### Searching crystals that contain selenium for a given band gap

The task is to find, among 10 crystals that contain selenium, one with a band gap of 1.2 eV ± 0.1 eV. The candidates are calculated one after another with PBE+D3 in VASP. Structural relaxation preceded the calculations and was done with PBE+D3(BJ).

The mean atomic mass of each candidate is already known and listed below.

| candidate | structure | mean atomic mass (u) |
|---|---|---|
| GaSe | P6_3mc | 74.3 |
| Sn2SeS3 | Cm | 68.8 |
| Al2SeS | P6_3mc | 41.2 |
| In8TeSe6S | R3m | 97.0 |
| GeSnSe4 | P-3m1 | 84.5 |
| In6Se5S | Cm | 93.0 |
| GaIn3SeS3 | Pm | 73.7 |
| GeSn4Se10 | P-3m1 | 89.1 |
| Al4Te2SeS | P3m1 | 59.3 |
| Sb2As2Te5Se | Pm | 111.0 |

For crystals that contain selenium, earlier results suggest that a higher mean atomic mass usually comes with a smaller band gap, so the choice follows that trend.

The calculation for Al4Te2SeS, the first candidate, gives a band gap of 0.9 eV. The result is below the target. The next candidate should have a lower mean atomic mass, and Al2SeS (mean atomic mass 41.2 u) gives 1.2 eV. This crystal is the one sought, and the search ends.